At which strain along [1-100] under uniaxial stress does the transverse strain of AuSn (NiAs type) hit -0.45 %, within 0.08 %? We find out by running PBEsol calculations in CP2K. We can run the calculations at -2, -1, +1 and +2 % and at no other settings.

Our first run is at -1 %. It comes out at 0.41 %. So far the result is too high. We know that a crystal that is stretched in one direction usually shrinks across it, so that points to +1 % as the next setting. It gives -0.41 %. Done. At +1 % the result is -0.41 %, close enough to -0.45 %, and it took two runs.